The aim is to find, among 12 crystals that contain indium, one with a transverse speed of sound of 3.13 km/s, within 0.04 km/s. Candidates are calculated one by one with PBE in the unnamed code. From earlier calculations, the candidates have the following mean nearest-neighbour distances:

```
candidate    structure  mean nearest-neighbour distance (Å)
AlGaIn2P4           Cm                                 2.43
InP          rock salt                                 2.77
AlIn2N3           P3m1                                 2.03
Sc2InCuO4        P-6m2                                 2.04
Al3GaIn2P6        P3m1                                 2.41
ScAlIn2N4           Cm                                 2.02
In2BSb2P          P3m1                                 2.46
AlGa4InAs6        C222                                 2.50
InPO4             Cmmm                                 1.79
InHO2           Pmn2_1                                 1.45
AlIn2AsP2         P3m1                                 2.50
AlGa3In4O12         R3                                 1.99
```

The choice draws on earlier results for crystals that contain indium: there, a larger mean nearest-neighbour distance usually comes with a lower transverse speed of sound.

1. The first run, on InPO4, yields 4.00 km/s.
2. This is too high, so the next candidate has a larger mean nearest-neighbour distance: In2BSb2P, at 2.46 Å. It gives 2.14 km/s.
3. The last two results, joined by a straight line, place the target at a mean nearest-neighbour distance of about 2.10 Å. Sc2InCuO4, at 2.04 Å, is nearest and gives 3.28 km/s.
4. The value exceeds the target, which points to a larger mean nearest-neighbour distance. Al3GaIn2P6, with 2.41 Å, gives 3.40 km/s.
5. The value of Al3GaIn2P6 went the wrong way, so the mean nearest-neighbour distance does not settle the result on its own. The search continues. A larger mean nearest-neighbour distance should lower the result, so AlGaIn2P4 (2.43 Å) follows and gives 3.13 km/s.

The search ends here. This crystal meets the target of 3.13 km/s.